**Searching crystals that contain germanium for a given minimum direct gap**

We seek, among 12 crystals that contain germanium, one with a minimum direct gap of 1.42 eV (tolerance 0.06 eV). Candidates are calculated one by one with r2SCAN in VASP. Structural relaxation had been carried out beforehand with rev-vdW-DF2. The candidates are listed below with their mean atomic mass, which is known beforehand.

| candidate | structure | mean atomic mass (u) |
|---|---|---|
| ZrGeO4 | P-4m2 | 37.98 |
| Ge2Sn2Se3S | Pm | 81.46 |
| GeBi2Te4 | R3m | 143.00 |
| ScGe2SbSe5 | P3m1 | 78.54 |
| Sc2Ge2Te5 | P-3m1 | 97.02 |
| GeBiSbSe4 | Cm | 102.75 |
| GeSnS2 | Pmc2_1 | 63.86 |
| Sc2Ge2Se5 | P-3m1 | 70.00 |
| MgGe2O3 | P4mm | 36.26 |
| Ge4Se3S | Pmc2_1 | 69.94 |
| GeSb2S4 | R3m | 63.48 |
| GeSnS3 | P2_1/c | 57.50 |

We are guided by earlier results for crystals that contain germanium: where the mean atomic mass is higher, the minimum direct gap is mostly smaller.

1. First, GeBiSbSe4: 0.35 eV.
2. Too low, so ZrGeO4 is tried next, with its lower mean atomic mass of 37.98 u. Result: 1.46 eV.

That matches the target within the tolerance, and the search is complete after two runs.